**Finding a crystal with a target maximum zone-centre phonon frequency without LO shift among crystals of two elements**

We want to find, among 13 crystals of two elements, one with a maximum zone-centre phonon frequency without LO shift of 780 cm⁻¹ (within 20 cm⁻¹). Each candidate is calculated in turn using PET-OMat-S in UPET 0.3.1. Earlier calculations give the volume per atom for every candidate, listed below.

| candidate | structure | volume per atom (Å³) |
|---|---|---|
| CO2 | P6_222 | 8.3 |
| VC | WC type | 9.2 |
| MgAg | CsCl type | 18.5 |
| Mn3S4 | Fd-3m | 18.6 |
| Fe3Co2 | I4/mmm | 11.5 |
| Al2O3 | R-3c | 8.8 |
| Cr5Fe | Cmmm | 11.5 |
| Ti3W5 | R32 | 16.4 |
| In2Pd3 | R-3m | 17.9 |
| Ni3Pd | R-3m | 12.1 |
| NiRu5 | Pmn2_1 | 13.4 |
| Ni5Se8 | C2/m | 17.6 |
| Ge3Sn | P2/m | 27.0 |

To choose the next candidate, it helps that for crystals of two elements a larger volume per atom has mostly gone with a lower maximum zone-centre phonon frequency without LO shift in earlier results.

Starting with Ni3Pd, the calculated maximum zone-centre phonon frequency without LO shift is 284 cm⁻¹.

That falls short, so the next candidate is CO2, with a smaller volume per atom of 8.3 Å³. Its result is 1209 cm⁻¹.

From a straight line through the two most recent results, the target should sit at a volume per atom of about 10.1 Å³. The best match left is VC at 9.2 Å³, giving 516 cm⁻¹.

This is too low. Going to a smaller volume per atom leads to Al2O3, at 8.8 Å³, which gives 719 cm⁻¹.

So the search stops here without a hit. From what we have computed and the rule we followed, the volume per atom of the wanted crystal should lie between 8.3 Å³ and 8.8 Å³. None of the remaining untried candidates lies there, and the nearest value we found was 719 cm⁻¹, for Al2O3.